# A crystal with the wanted minimum direct gap among crystals of space group Imm2

The aim is to find, among 9 crystals of space group Imm2, one with a minimum direct gap of 1.893 eV, within 0.100 eV. We calculate the minimum direct gap for one candidate at a time with HSE06@PBE in GPAW 26.7.0. All geometries were relaxed with r2SCAN first, and the values here were calculated on those.

The table below gives the known mean atomic mass of each candidate.

| candidate | mean atomic mass (u) |
|---|---|
| BaGe6N8 | 45.7 |
| ZrSi2GeO8 | 29.0 |
| AlGa4As4P | 63.7 |
| SrGe6N8 | 42.4 |
| MgZn2Hg2S5 | 71.7 |
| Al2GaAs2P | 50.8 |
| CaGe6N8 | 39.2 |
| SiC2 | 17.4 |
| Zn5Te4Se | 91.6 |

In earlier results for crystals of space group Imm2, the ones with a higher mean atomic mass have mostly had a smaller minimum direct gap. We use this to pick the next candidate. Starting with ZrSi2GeO8, we get 4.653 eV. Since that is too high, we pick MgZn2Hg2S5, whose mean atomic mass is higher at 71.7 u. Its result is 2.024 eV. The result is above the target, so the next candidate should have a higher mean atomic mass. Zn5Te4Se, with 91.6 u, comes out at 1.876 eV. That fits, so the search stops with this crystal.